RuWO5 (Amm2): setting the volume per atom by changing the biaxial strain in the (100) plane

The target is a volume per atom of 12.586 Å³ for RuWO5 (Amm2), with a tolerance of 0.040 Å³. The biaxial strain in the (100) plane is varied, and each setting is calculated with PBEsol in the unnamed plane-wave code. Only the values -1.5, -0.75, 0, +0.75 and +1.5 % can be sampled in the calculations.

The search begins at -1.5 %, which gives 12.404 Å³.

The value is too low at this point. We moved to -0.75 %, since stretching a crystal usually gives it more volume. The new value is 12.581 Å³.

The value is within the tolerance. No further runs are needed. The search took two runs.